We wanted to find the biaxial strain in the (0001) plane at which HfNb4C3 (P6_3/mmc) had a density of 9.46 g/cm³, give or take 0.04 g/cm³. For that we ran PBEsol in Quantum ESPRESSO 7.5. Only the settings -3, -1.5, 0, +1.5 and +3 % are admissible for the calculations.

We opened with a run at +1.5 %. It returned 8.90 g/cm³. At this point the value was too low. We knew that stretching a crystal usually lowers its density, so we moved to 0 %, which gave 9.09 g/cm³. From the last two runs, a linear estimate gave about −2.9 %. We could not run exactly there, so we took −3 % and got 9.47 g/cm³. That landed within the tolerance, which ended the search.